The aim is to find the strain along [001] under uniaxial stress at which Sr2TiNbO6 (P4/mmm) has a mean nearest-neighbour distance of 2.1500 Å, within 0.0007 Å. Method: PBE in VASP. The search is limited to -1.6, -0.8, 0, +0.8 and +1.6 %, as runs at other settings are not possible.

First run: 0 %, result 2.1482 Å. The value so far is too low. Since stretching a crystal usually moves its atoms apart, the next setting is +1.6 %. It gives 2.1550 Å.

The target lies between the results at 0 % and +1.6 %. The next run, at +0.8 % between them, gives 2.1519 Å. Between 0 % and +0.8 % the result crosses 2.1500 Å, yet neither setting lands within the tolerance. No setting in between is available. The nearest result is 2.1482 Å, from 0 %. Interpolating linearly gives about +0.39 %.